The question is at which strain along [1-100] under uniaxial stress the transverse strain of AlCu (WC type) reaches 0.638 %, within 0.060 %. I answered it with r2SCAN calculations in VASP. The setup allows runs at -2, -1, +1 and +2 % and at no other settings.

Run one, at +2 %: -0.573 %.
The value so far is too low. Since a crystal that is stretched in one direction usually shrinks across it, the next run was +1 %, which gave -0.299 %.
Drawing a straight line through the last two results puts the target near -2.4 %. I ran the nearest setting, -2 %, and got 0.625 %.
This lies within the tolerance of the target, which ends the search.